## The band gap of crystals of space group R3m and a search for a set value

The task is to find, among 11 crystals of space group R3m, a crystal whose band gap is 1.31 eV within 0.20 eV. Each candidate is calculated in turn with HSE06, using VASP. All calculations start from structures that had been relaxed with PBE. Known values of the mean atomic mass for the candidates are listed here.

```
candidate    mean atomic mass (u)
Hg7Te5Se2                     157
BaTiO3                         47
ZnCd3Te3Se                    108
KScPBr                         49
Al2Ga2SbAs3                    67
CsScPBr                        72
MgCr4Se8                       66
RbScPBr                        60
MgPbSeS                        86
SrZrO3                         45
ScZnGaO4                       35
```

Among crystals of space group R3m, a higher mean atomic mass mostly goes with a smaller band gap, as earlier results show. The search uses this to pick candidates.

1. The first candidate is BaTiO3, with a band gap of 4.01 eV.
2. The value exceeds the target. A crystal with a higher mean atomic mass is next, ZnCd3Te3Se with 108 u, and it gives 1.36 eV.

This is the crystal sought. It was found after two runs.